Using PBE in VASP 6.6.1, runs at several settings of the thickness of a film with (100) faces are made until the density of states near the Fermi level of WP2 (C2/m) lies within 0.01 states/eV per atom of 0.46 states/eV per atom. The available settings are limited to 3.7, 7.4, 11.2 and 14.9 Å.

At 3.7 Å, the first run yields 0.58 states/eV per atom. With the extreme setting already giving too high a value, only settings in one direction are left to test. Next is 7.4 Å, with a result of 0.54 states/eV per atom. The change was in the right direction, though too small, so 14.9 Å is tried next, with 0.44 states/eV per atom. With the target bracketed by the runs at 7.4 Å and 14.9 Å, the next setting is 11.2 Å, which gives 0.46 states/eV per atom. The target value 0.46 states/eV per atom is reached within the tolerance, which ends the search.